Search for the biaxial strain in the (001) plane that brings the strain normal to the plane of La2AlNiO6 (P4/mmm) to −0.50 %, within 0.10 %. The values are calculated with SevenNet-0 in SevenNet. The set of possible settings is fixed. It consists of -1, -0.5, +0.5 and +1 %.

First run: −0.5 %, giving 0.48 %. Because a crystal that is stretched in a plane usually gets thinner across it and the current value is too high, the next setting to try is +0.5 %. This yields −0.47 %. The target was −0.50 %. This result is within the tolerance, so the search ends.